# Searching films that contain indium for a chosen ionisation energy

Here we have 11 films that contain indium. We want one whose ionisation energy is 5.40 eV, give or take 0.03 eV. The runs use WC in GPAW, one candidate at a time. The crystal structures were relaxed beforehand with PBE. For each candidate, earlier calculations provide the band gap. The following table collects them.

```
candidate          crystal structure    film  band gap (eV)
Ga3InAs4(010)                     Cm  10.4 Å           0.91
AlInBiSb(11-20)                  R3m   9.2 Å           0.63
GaInSbAs(11-20)                  R3m   4.4 Å           1.33
Al2InSb2As(11-20)               P3m1   4.4 Å           1.47
InSb(110)                zinc blende  11.7 Å           0.47
In2AsP(11-20)                   P3m1   4.3 Å           1.93
InBBiAs(11-20)                   R3m   4.1 Å           0.83
GaIn2SbP2(11-20)                P3m1   8.5 Å           0.90
Ga3In2P5(100)                   Imm2   4.0 Å           1.89
In2PN(11-20)                    P3m1   3.9 Å           1.67
Ga4InAs5(100)                   Imm2   8.3 Å           1.05
```

The band gap helps us here. In earlier results for films that contain indium, crystals with a larger band gap mostly also had a higher ionisation energy.

First we calculate Ga4InAs5(100). Its ionisation energy is 4.99 eV.

The value is below the target. Next comes In2PN(11-20), whose band gap is larger at 1.67 eV. The result is 5.28 eV.

The straight line through the last two results reaches the target at a band gap of about 1.93 eV, and In2AsP(11-20) (1.93 eV) is closest among those left. It gives 5.39 eV.

With this crystal the search is complete.